# A search for a wanted ionisation energy among films that contain lutetium

The task is to find, among 13 films that contain lutetium, a crystal with an ionisation energy of 4.076 eV. The tolerance is 0.100 eV. The calculations use PBEsol in VASP, one candidate at a time.

We already have the band gap of each candidate from earlier calculations. The values are as follows.

| candidate | crystal structure | film | band gap (eV) |
|---|---|---|---|
| LuVO4(001) | I4_1/a | 5.5 Å | 2.95 |
| LuCuS2(11-20) | P3m1 | 7.6 Å | 1.67 |
| LuAgSe2(001) | P2_12_12_1 | 6.7 Å | 2.03 |
| NaLuS2(11-20) | R-3m | 3.9 Å | 3.03 |
| LuNbO4(110) | I4_1/amd | 7.6 Å | 3.59 |
| LuCrO3(100) | Pnma | 11.0 Å | 0.43 |
| LuGaO3(001) | C2/m | 17.9 Å | 1.65 |
| Lu2S3(0001) | R-3c | 9.0 Å | 2.32 |
| Ba3Lu2O6(101) | I4/mmm | 12.6 Å | 2.71 |
| LaLuCO(11-20) | R3m | 3.6 Å | 0.40 |
| LaLuY2O6(010) | Cm | 5.5 Å | 2.46 |
| Lu2O3(0001) | P-3m1 | 5.7 Å | 3.27 |
| LuF3(10-10) | P-3m1 | 6.7 Å | 6.58 |

Earlier results for films that contain lutetium help here. In them, band gap and ionisation energy mostly increase together. The choice of candidate follows from this.

We start with LuGaO3(001). The calculation gives 6.402 eV. The value lies above the target. So the next candidate should have a smaller band gap. We take LaLuCO(11-20), whose band gap is 0.40 eV. The result is 2.482 eV. A linear estimate suggests a band gap of about 0.91 eV. No remaining candidate is closer to this than LuCrO3(100), at 0.43 eV. The calculation gives 4.035 eV. This value is close enough to 4.076 eV. The search is complete after three runs.